Biaxial strain in its plane needed for PtSnSe2S2 (single layer) to reach a target band gap

For PtSnSe2S2 (single layer), the biaxial strain in its plane was sought at which the band gap equalled 1.675 eV to within 0.010 eV. All runs used HSEsol in VASP 6.6.1. The crystal structures had been relaxed with PBE beforehand. The calculations could be set up at -1.2, 0, +1.2 and +2.4 % and at no other settings.

Run one was done at -1.2 % and gave 1.593 eV. The initial setting was at one end of the range, and the result was too low. All remaining candidates lay on one side of it. The next run used +1.2 % and gave 1.760 eV.

A straight line through the last two runs reached the target at about 0.0 %. The nearest available setting was 0 %, which gave 1.674 eV. That value lay within the tolerance, and the search was closed.

The runs described above are listed below in the order in which they were carried out.

| strain (%) | band gap (eV) |
|---|---|
| -1.2 | 1.593 |
| 1.2 | 1.760 |
| 0 | 1.674 |